Searching films that contain iridium for a given surface energy

Among 16 films that contain iridium, one is sought whose surface energy is 1.37 J/m², within 0.10 J/m². Each candidate is calculated in turn, using PBEsol in GPAW 26.7.0. For each candidate, the mean nearest-neighbour distance is already known from earlier calculations. The following table gives these values.

| candidate | crystal structure | film | mean nearest-neighbour distance (Å) |
|---|---|---|---|
| CeIr2P2(100) | P4/nmm | 8.2 Å | 2.46 |
| Mn2AuIr(110) | P4/mmm | 4.0 Å | 2.64 |
| PtIrSiGe(100) | Pmn2_1 | 10.8 Å | 2.40 |
| CoIrGe2(100) | P2_1 | 4.7 Å | 2.39 |
| IrW(001) | Pmma | 4.8 Å | 2.65 |
| AlCo2Ir(010) | Immm | 6.1 Å | 2.43 |
| IrMo(11-20) | WC type | 9.6 Å | 2.62 |
| Ba2IrO4(001) | I4/mmm | 13.2 Å | 2.21 |
| Al5Cu3Ir(010) | Imm2 | 13.0 Å | 2.49 |
| CsRb3CuIrC4(11-20) | P3m1 | 5.5 Å | 2.09 |
| IrRu(110) | P4/mmm | 3.8 Å | 2.54 |
| IrAs2(010) | P2_1/c | 12.2 Å | 2.41 |
| LiBeCuIr(110) | F-43m | 9.8 Å | 2.33 |
| Ir2SbAsS2(001) | P2_1 | 11.8 Å | 2.36 |
| IrSi(001) | Pnma | 9.4 Å | 2.38 |
| LiIr(11-20) | WC type | 5.3 Å | 2.53 |

For films that contain iridium, a larger mean nearest-neighbour distance mostly goes with a higher surface energy. The search uses this as a guide. The first calculation is for IrW(001). Its surface energy is 2.81 J/m². This lies above the target. A crystal with a smaller mean nearest-neighbour distance is tried next: IrAs2(010), at 2.41 Å. The result is 1.61 J/m². By a linear estimate, the target needs a mean nearest-neighbour distance of about 2.36 Å. Among the remaining crystals, Ir2SbAsS2(001) is closest (2.36 Å). It gives 1.40 J/m². The value is close enough to 1.37 J/m². This crystal is therefore the answer.